This search targets a volume per atom of 17.81 Å³, within 0.03 Å³, for SiO2 (C2), varying the biaxial strain in the (001) plane. All runs use PBE in VASP 6.6.1. Calculations are available only at the following settings: -1.5, -0.75, 0, +0.75 and +1.5 %.

A first calculation at 0 % gives 17.51 Å³. It is known that stretching a crystal usually gives it more volume. As the value was too low, the search moved to +0.75 %, and the result was 17.67 Å³. From a straight line through the two latest runs, the target lies at about +1.41 %. The nearest setting available is +1.5 %. It gives 17.83 Å³. This meets the target within the tolerance. In total, three runs were needed.